Among 12 crystals of space group Pm-3m, I looked for one with a transverse speed of sound of 2.02 km/s within 0.09 km/s, calculating the transverse speed of sound with PBE in GPAW 26.7.0 for one candidate at a time.

The volume per atom of every candidate is known from earlier calculations and is given in the following table.

```
candidate  volume per atom (Å³)
Mg8Si3Sn                   22.6
SrPb3Te4                   36.0
Ba4TeSe3                   39.1
Ag4I3Cl                    27.7
KNa3H4                     16.5
Ba4Se3O                    34.2
LuTi3H8                     8.0
Sc3AlGe                    25.2
Na4Br3F                    24.7
Sc3GaSi                    24.5
Sr3CaS4                    26.8
Sc3GaC                     17.9
```

For crystals of space group Pm-3m, previous results indicate that the transverse speed of sound is mostly lower when the volume per atom is larger. This guided my selection.

My first calculation was for Sc3GaC, giving 4.65 km/s.

The value exceeds the target. I therefore chose a candidate with a larger volume per atom, namely Ba4TeSe3 (39.1 Å³), and obtained 2.03 km/s.

At 2.03 km/s, the 2.02 km/s target is met by Ba4TeSe3. In all, the search required two runs.